For ZnO (zinc blende), the biaxial strain in the (001) plane that brings the strain normal to the plane to 1.829 % within 0.300 % was sought through calculations with PBEsol in SIESTA 5.4.2. The settings available for the runs are limited to -2, -1, +1 and +2 %.

The calculation at +1 %, the first of the series, gave -1.898 %. Because a crystal that is stretched in a plane usually gets thinner across it, a value that is too low indicates on which side the next setting should lie. Accordingly, -2 % was tried, with a result of 2.997 %. According to a straight line through the two latest results, the target lies at about -1.3 %. At -1 %, the nearest possible setting, 1.640 % was obtained. The value agrees with the target of 1.829 % within the tolerance, and the search was therefore stopped after three runs.